Which biaxial strain in the (001) plane brings the minimum direct gap of In2O3 (Ia-3) to 1.101 eV, give or take 0.010 eV? The calculations below, done with PBEsol in ABINIT 10.8.3, settle it. Keep in mind that calculations could only be done for -2.4, -1.2, 0, +1.2 and +2.4 %.

At +2.4 %, the first calculation comes out at 0.880 eV. With the first run at the end of the range already too low, the search could only move one way. Running +1.2 % gave 0.973 eV. A straight line through the last two runs reaches the target at about −0.5 %. The nearest available setting is 0 %, which gives 1.052 eV. Drawing a straight line through the last two points puts the target near −0.7 %. At −1.2 %, the closest setting available, the result is 1.094 eV. That matches 1.101 eV within tolerance, so the search is done.

For reference, this table lists every run from the steps above, in order.

```
strain (%),minimum direct gap (eV)
2.4,0.880
1.2,0.973
0,1.052
-1.2,1.094
```